Screening crystals of three elements by maximum zone-centre phonon frequency without LO shift

We now seek, among 16 crystals of three elements, a crystal with a maximum zone-centre phonon frequency without LO shift of 233 cm⁻¹, allowing 20 cm⁻¹. The maximum zone-centre phonon frequency without LO shift is obtained with MACE-MPA-0 in MACE for one candidate after another.

For each candidate, the mean nearest-neighbour distance is already known from previous calculations, and the table below gathers them.

```
candidate  structure  mean nearest-neighbour distance (Å)
TiRuO3           R3c                                2.017
AlPSe4           I-4                                2.274
AlCuO2          P3m1                                1.831
MgGeBi2        I-42d                                2.807
Co2CuRu        P-6m2                                2.553
CoPd3Si4          Pm                                2.368
CoRe6Mo        P-6m2                                2.705
TiMn4Al8      I4/mmm                                2.553
Y5GaN6         P-6m2                                2.268
MnFe2Ni9      P4/mmm                                2.497
YZnNi4          Cmmm                                2.506
YNbC2           R-3m                                2.327
Hf4CN           Cmmm                                2.252
ZrNbO4          C2/m                                2.049
Zr3GeO8        P-4m2                                2.026
TiCrC            R3m                                2.012
```

The choice is guided by what earlier results show for crystals of three elements: a larger mean nearest-neighbour distance usually comes with a lower maximum zone-centre phonon frequency without LO shift.

1. First we calculate Hf4CN, which gives 483 cm⁻¹.
2. To bring the value down, we move to a larger mean nearest-neighbour distance and take CoRe6Mo, at 2.705 Å. The calculation gives 180 cm⁻¹.
3. To bring the value up, we move to a smaller mean nearest-neighbour distance and take Co2CuRu, at 2.553 Å. The calculation gives 231 cm⁻¹.

Since the result is within the tolerance, the search has found its crystal.